Computational search for a given density in crystals that contain aluminium

The search concerns which of 14 crystals that contain aluminium has a density of 6.194 g/cm³ to within 0.100 g/cm³. Candidates are evaluated one by one using PET-OMAD-S in UPET.

For every candidate, the mean atomic mass is already available and is listed below.

```
candidate           mean atomic mass (u)
Al4AsN3 (P-43m)                       28
AlGa3P4 (P-4m2)                       45
Al2InCu3O6 (C2/m)                     38
Li5AlAgSn (R3m)                       36
AlGa2In2Sb5 (C222)                   100
Al2AsP (Pmmn)                         40
Sc2Al3Ga3N8 (Pm)                      31
AlSbAsP (R3m)                         64
Al2InSbN2 (I-4m2)                     53
Al2Si (I4/mmm)                        27
Ti3Al2W3C4 (P3m1)                     66
AlGaIn2O6 (P-6m2)                     42
AlCuTe2 (R-3m)                        86
AlIn2N3 (I-4m2)                       50
```

The choice of candidates is guided by earlier results for crystals that contain aluminium, in which those with a higher mean atomic mass mostly show a higher density.

Calculation of the first candidate, Al2InCu3O6, gives 5.699 g/cm³. Since this result is too low, a crystal with a higher mean atomic mass is selected next: AlGaIn2O6, with 42 u, which gives 6.227 g/cm³. With this value, the target of 6.194 g/cm³ is reached, and this crystal was taken as the answer after two runs.